**A target formation energy among crystals of three elements**

This part of the data set looks for a crystal among 11 crystals of three elements whose formation energy is -0.832 eV/atom, to within 0.100 eV/atom. Candidates are calculated one after the other with r2SCAN in the unnamed code.

Values of the mean nearest-neighbour distance for all candidates, taken from earlier calculations, appear in the following table.

```
candidate  structure  mean nearest-neighbour distance (Å)
MnFeF6           R-3                                1.912
Zr3VO8         Pm-3m                                2.138
TlGeI3          Cmcm                                3.105
ThV2H2        P6/mmm                                2.059
Hf3TaC4        Pm-3m                                2.294
Al3CoAg         P3m1                                2.475
LiSbS2        P2_1/m                                2.498
InCuTe2          R3m                                2.644
TiGa2Ag        P-6m2                                2.768
Ti3WO8          Immm                                1.960
TaNbO5          C2/m                                1.927
```

Among crystals of three elements, earlier results indicate that a larger mean nearest-neighbour distance mostly goes with a higher formation energy, so the search was steered by the mean nearest-neighbour distance of each candidate.

A first calculation, for InCuTe2, returns -0.315 eV/atom. Being above the target, this calls for a smaller mean nearest-neighbour distance. The next candidate is therefore LiSbS2, whose mean nearest-neighbour distance of 2.498 Å leads to -0.769 eV/atom. This crystal is the one that was looked for, and the search stopped here.